To locate the volume per atom at which As (bcc) attains a pressure of -2.8 GPa within 0.7 GPa, we performed BLYP calculations in the unnamed code at several settings. Runs are available at 18.554, 20.241, 21.083, 21.928 and 22.771 Å³ and at no other setting.

The first run, at 18.554 Å³, gives 10.2 GPa. As the current result is too high and a smaller volume means a higher pressure, the search continues on the side this indicates, with 21.083 Å³. That run gives 0.0 GPa. A straight line through the last two runs reaches the target at about 21.78 Å³. The nearest available setting is 21.928 Å³, and there the calculation gives -2.4 GPa. This lies within the tolerance around the target of -2.8 GPa, so the search ends here after three runs.

The following table gives every run of the procedure in the sequence in which it was performed.

```
volume per atom (Å³)  pressure (GPa)
18.554                          10.2
21.083                           0.0
21.928                          -2.4
```